## Tuning the mean nearest-neighbour distance of ScCo3B2 (P6/mmm) by biaxial strain in the (11-20) plane

Calculations with PET-MAD-S 1.6 in UPET 0.3.1 were used to determine at which biaxial strain in the (11-20) plane the mean nearest-neighbour distance of ScCo3B2 (P6/mmm) came to 2.163 Å, within 0.002 Å. Runs were possible at -1.5, -0.75, 0, +0.75 and +1.5 % and at no intermediate or further settings.

The first value obtained, at 0 %, was 2.156 Å. The result up to this point had been too low. As stretching a crystal usually moves its atoms apart, +0.75 % lay on the side that should correct this, and it gave 2.162 Å. This met the target within the tolerance, which concluded the search.